Target: an in-plane stress of −3.322 GPa for BaTiO3 (P4mm), within 0.300 GPa. The setting varied is biaxial strain in the (100) plane, and each run uses CHGNet 0.3.0+D3(BJ) in the chgnet package. The available settings are limited to -1.5, -0.75, +0.75 and +1.5 %.

The first run, at +0.75 %, gives 1.487 GPa. Because more stretching needs more tensile stress, a value that is too high points towards −0.75 %. That setting yields −1.603 GPa.

A straight line through the last two runs reaches the target at about −1.58 %. The nearest available setting is −1.5 %, which gives −3.265 GPa. That meets the target of −3.322 GPa within the tolerance, and the search stops after three runs.